## Search over strain along [001] under uniaxial stress for a target band gap of Ba2ZrSnO6 (P4/mmm)

To find out which strain along [001] under uniaxial stress brought the band gap of Ba2ZrSnO6 (P4/mmm) to 2.49 eV (within 0.02 eV), I did a series of calculations in GPAW with PBE. The structures were not relaxed in these runs, as that had already been done with PBEsol. The calculations could only be run at -3, -2, -1 and 0 %.

I started at 0 %, which gave 2.36 eV. The result from the first run, made at an end setting, was too low. Because no setting existed past that end, the search could only continue in one direction, and -2 % gave 2.61 eV. A straight line through the last two runs reached the target at about -1.0 %. The nearest available setting was -1 %, which gave 2.49 eV. That was within the tolerance of the target, so the search stopped there.

Here are all the runs described above, in the order I ran them:

```json
[
  {"strain (%)": 0, "band gap (eV)": 2.36},
  {"strain (%)": -2, "band gap (eV)": 2.61},
  {"strain (%)": -1, "band gap (eV)": 2.49}
]
```